Goal: find which of 9 point defects in crystals that contain antimony comes to a maximum gap near the Fermi level of 0.36 eV, within 0.01 eV. I ran PBE+D3(BJ) in VASP, one candidate after another.

Earlier calculations already give the change in volume per atom for all candidates. Here they are:

<table>
<tr><th>candidate</th><th>crystal structure</th><th>defect</th><th>change in volume (%)</th></tr>
<tr><td>BiSbS2I2</td><td>Pmc2_1</td><td>Ge-doped, cell of 24 atoms</td><td>−1.2</td></tr>
<tr><td>Sb2TeSeS</td><td>R3m</td><td>Cl-doped, −1.5% biaxial strain in the (0001) plane, cell of 35 atoms</td><td>1.0</td></tr>
<tr><td>BiSb3Te4S2</td><td>Cm</td><td>Pb-doped, cell of 30 atoms</td><td>0.6</td></tr>
<tr><td>Bi2Sb2Se3S3</td><td>R3m</td><td>As-doped, cell of 30 atoms</td><td>−1.2</td></tr>
<tr><td>BiSbTeSe2</td><td>R3m</td><td>14.3% As</td><td>−1.5</td></tr>
<tr><td>BiSbTe3</td><td>R3m</td><td>Ti-doped, cell of 35 atoms</td><td>−1.4</td></tr>
<tr><td>Bi3SbTe6</td><td>R3m</td><td>P-doped, cell of 30 atoms</td><td>−2.2</td></tr>
<tr><td>BiSb3Te6</td><td>R3m</td><td>P-doped, cell of 30 atoms</td><td>−2.3</td></tr>
<tr><td>Sb2Te2Se</td><td>R3m</td><td>Si-doped, cell of 35 atoms</td><td>−1.3</td></tr>
</table>

Earlier results for point defects in crystals that contain antimony show that those with a larger change in volume per atom mostly have a larger maximum gap near the Fermi level. I used this to guide the choice. I began with As-doped Bi2Sb2Se3S3 and got 0.44 eV. That is too high, so next is a crystal with a smaller change in volume per atom: BiSbTeSe2 with 14.3% As, with −1.5 %. It gives 0.33 eV. The linear estimate from the last two points gives a change in volume per atom of about −1.4 %. Of the remaining crystals, Ti-doped BiSbTe3 comes closest at −1.4 %, with 0.36 eV. This is the crystal I was looking for, so the search ends here.